### Setting the minimum direct gap of Ba2CuAg3O4 (C2/m) by adjusting the biaxial strain in the (001) plane

I ask at which biaxial strain in the (001) plane the minimum direct gap of Ba2CuAg3O4 (C2/m) reaches 1.70 eV, within 0.01 eV, and answer this with PBEsol calculations in VASP. Only the settings -1.2, 0, +1.2 and +2.4 % could be computed, so the answer has to be chosen from among them.

My first run, at +2.4 %, gives 1.64 eV. My first result, obtained at one limit of the settings, was below the target. With only one direction left to explore, I ran +1.2 % next and obtained 1.70 eV. The result agrees with 1.70 eV within the tolerance, which concluded the search. In total I made two runs.